Searching crystals that contain chlorine for a wanted value of volume per atom

The exercise asked which of 10 crystals that contain chlorine had a volume per atom of 30.7 Å³, within 0.7 Å³. The volume per atom was calculated with PBE in Quantum ESPRESSO 7.5, one candidate at a time.

For every candidate, the mean atomic mass had been known beforehand. The table below gave it.

\begin{tabular}{lrr}
\hline
candidate & structure & mean atomic mass (u) \\
\hline
Cs2PbCl6 & Fm-3m & 76.2 \\
Cs2PdCl6 & Fm-3m & 65.0 \\
Cs2Cd2Br3Cl3 & P-6m2 & 83.7 \\
Cs3SbAsCl9 & P3m1 & 65.3 \\
CsPbCl3 & Amm2 & 89.3 \\
Pb2ClOF & Cmme & 97.0 \\
FeH4Cl2O2 & C2/m & 18.1 \\
Cs2LiInCl6 & Fm-3m & 60.0 \\
Na2PH2Cl & Pm & 19.1 \\
K4NaCl5 & R-3m & 35.7 \\
\hline
\end{tabular}

The choice was guided by earlier results for crystals that contain chlorine: among them, a higher mean atomic mass mostly came with a larger volume per atom.

A first run was made for Cs2PdCl6, giving 32.7 Å³. Since the last result was too high, a candidate with a lower mean atomic mass was taken. For K4NaCl5 (35.7 u), 30.4 Å³ was obtained. With the value inside the tolerance around the target of 30.7 Å³, this crystal was the answer, found after two runs.